We calculate the density of Fe2Si3 (P-4c2) with PET-OMAD-S in UPET at several values of the biaxial strain in the (001) plane until it equals 5.57 g/cm³ within 0.01 g/cm³. The calculations can be run at 0, +0.75, +1.5 and +2.25 % and at no other setting.

The first run, at +2.25 %, gives 5.42 g/cm³.

Value too low. Since stretching a crystal usually lowers its density, next: +0.75 %, giving 5.52 g/cm³.

A straight line through the last two runs reaches the target near 0.00 %. The nearest available setting, 0 %, gives 5.58 g/cm³.

This lies within the tolerance. Done after three runs.